At which strain along [110] under uniaxial stress does the band gap of HfGeO4 (I4_1/a) equal 4.10 eV, within 0.01 eV? Calculations with PBE in VASP settle it. Only 0, +0.75, +1.5 and +2.25 % can be used. Other settings are not available for runs.

The opening run uses +1.5 %. It yields 4.01 eV. That is too low. The direction is not yet known. A second run goes at +2.25 %. It gives 3.94 eV. A linear estimate from the last two runs points to about +0.54 %. The closest setting that can be used is +0.75 %. The result there is 4.06 eV. The last two runs define a straight line. It meets the target near +0.25 %. The run is made at 0 %, the nearest setting, and gives 4.10 eV. That is close enough to 4.10 eV. No further runs are needed.